# Picking a crystal with a set shear modulus from crystals of space group Immm that contain oxygen

To find a crystal among 10 crystals of space group Immm that contain oxygen with a shear modulus of 74 GPa (within 2 GPa), I calculated candidates one at a time using MACE-MPA-0 in MACE 0.3.16.

Here is the mean nearest-neighbour distance for each candidate, taken from earlier calculations:

| candidate | mean nearest-neighbour distance (Å) |
|---|---|
| Li2PtO2 | 2.00 |
| Sr3Cd2O5 | 2.29 |
| Nb3RuO8 | 2.02 |
| La3Si2N3O4 | 2.11 |
| Ir3RuO8 | 1.98 |
| Si3GeSn4O16 | 1.87 |
| Ti2TaRuO8 | 1.99 |
| Mg3Zn2O5 | 2.13 |
| Sc2TaNbO8 | 2.02 |
| Eu2MgO3 | 2.31 |

The choice is guided by a trend seen in earlier results for crystals of space group Immm that contain oxygen: a larger mean nearest-neighbour distance mostly goes with a lower shear modulus.

1. For Ir3RuO8, the first candidate, the calculation gives 84 GPa.
2. With the last result too high, Nb3RuO8 follows (mean nearest-neighbour distance 2.02 Å, which is larger), and it gives 73 GPa.

This crystal matches 74 GPa within tolerance, which ends the search.